We have 13 crystals that contain nitrogen. We want one with a band gap of 2.00 eV, give or take 0.10 eV. Each candidate is calculated in turn with LDA in ABINIT 10.8.3. These calculations use structures that were relaxed with PBEsol.

Each candidate's mean atomic mass is known in advance, as follows:

\begin{tabular}{lrr}
\hline
candidate & structure & mean atomic mass (u) \\
\hline
AlBN2 & P-4m2 & 16.45 \\
Hf2NbC2N & I4mm & 81.32 \\
Zr2NbCN2 & I4mm & 52.56 \\
Ti2NbCN2 & I4mm & 38.11 \\
Si3N4 & I-43d & 20.04 \\
Al7GaN8 & P3m1 & 23.17 \\
NbN & NiAs type & 53.46 \\
Zr3Ge3N8 & R-3m & 43.12 \\
Y6ScGaN8 & C2/m & 47.51 \\
HfN & WC type & 96.25 \\
Al3InN4 & P-43m & 31.47 \\
Na2LiN3O6 & Imm2 & 15.91 \\
ScAl2InN4 & Pm & 33.72 \\
\hline
\end{tabular}

Earlier results for crystals that contain nitrogen show a trend. Those with a higher mean atomic mass mostly have a smaller band gap. We use this to guide the choice.

We calculate Ti2NbCN2 first. Its band gap is 0.00 eV. Below the target, so we move to a lower mean atomic mass. Na2LiN3O6 (15.91 u) yields 2.01 eV. This crystal is the one sought. The search took two runs.